Here is a search problem. For TaWMo2P4 (Pmm2), at which biaxial strain in the (001) plane does the density come to 9.153 g/cm³ within 0.020 g/cm³? The runs use RPBE in SIESTA. For this exercise, a calculation can be done at -1.6, -0.8, 0, +0.8 and +1.6 %, but not in between or beyond these values.

We start at 0 %. The result is 9.321 g/cm³. The value so far is too high. Since stretching a crystal usually lowers its density, the next setting should be +1.6 %. It gives 9.147 g/cm³. This meets the target of 9.153 g/cm³ within the tolerance, which took two runs in all. For the record, interpolation between the runs puts exactly 9.153 g/cm³ at roughly +1.545 %.